Calculations with rSCAN in GPAW search 15 crystals that contain selenium for a minimum direct gap of 1.036 eV, within 0.100 eV. One candidate is calculated at a time. All structures were first relaxed with PBEsol. The values were then calculated on these structures.

Each candidate's mean atomic mass is known beforehand, as listed below.

```
candidate,mean atomic mass (u)
Y3CuTeSeS3 (P-6),70.33
RuSe2 (Pnnm),86.34
Ge4TeSeS2 (Cm),70.15
Na3CaLuSe4 (P-43m),66.66
MgCdSe2 (I-42d),73.66
Na3CaBiSe4 (P-43m),70.43
Zn2BeSeS2 (P3m1),47.14
MgCdSeS (P3m1),61.94
Ge4TeSe3 (R3m),81.88
CdSe (zinc blende),95.69
ZnAl2Se4 (I-4),62.18
LiY3TeSeS3 (P-6),64.05
ZnSe (wurtzite),72.18
Cd4TeSe2S (Pmm2),95.91
Mg6SeS5 (P3m1),32.09
```

For crystals that contain selenium, earlier results link a higher mean atomic mass with a smaller minimum direct gap in most cases. The choice of the next candidate followed this rule.

The search starts with Y3CuTeSeS3. The result is 1.860 eV. The result is too high. The next crystal, RuSe2, has a higher mean atomic mass of 86.34 u. It yields 1.334 eV. By a linear estimate, the target lies at a mean atomic mass of about 95.41 u. The nearest candidate left is CdSe (95.69 u). It gives 1.027 eV. This is the crystal that was looked for. No further crystals were checked.